## Selection by bulk modulus from crystals that contain titanium

For 9 crystals that contain titanium I look for a bulk modulus of 192.0 GPa, allowing 6.0 GPa. The bulk modulus is calculated in SevenNet with SevenNet-0, one candidate after another.

I list the volume per atom of each candidate as found in earlier calculations.

| candidate | structure | volume per atom (Å³) |
|---|---|---|
| GdY3Ti4O12 | Pm | 11.81 |
| BaSrTiRuO6 | P4/mmm | 12.82 |
| Sr2TiMnO6 | Fm-3m | 11.81 |
| ScTiAlBiO6 | R3 | 11.74 |
| Ti3AlO6 | R3 | 10.17 |
| ZrHfTi2N4 | P4mm | 10.90 |
| ZrTiZn2O6 | R3 | 11.83 |
| Na8TiSiO8 | P1 | 13.89 |
| ZrTiVN3 | P-3m1 | 10.25 |

Earlier results for crystals that contain titanium show that those with a larger volume per atom mostly have a lower bulk modulus, and I use this to guide the choice.

I start with ZrTiZn2O6 and obtain 92.4 GPa. The value falls short of the target. Next comes Ti3AlO6, with a smaller volume per atom of 10.17 Å³, and it gives 190.3 GPa. This crystal meets the target of 192.0 GPa, so the search ends here.